The goal is to find the biaxial strain in the (001) plane that gives AlIn2SbP2 (I-4m2) a volume per atom of 26.711 Å³, within 0.030 Å³. Calculations with PET-MAD-S 1.6 in UPET 0.3.1 are used for this. Runs are possible only at the following settings: -0.75, 0, +0.75 and +1.5 %.

The first run, at 0 %, gives 26.500 Å³. So far the result is too low. Since stretching a crystal usually gives it more volume, the next setting should be +1.5 %. The run with +1.5 % gives 26.878 Å³.

I drew a straight line through the last two results. It meets the target at about +0.84 %. The nearest setting is +0.75 %, which gives 26.700 Å³. This value is close enough to 26.711 Å³. No further runs are needed.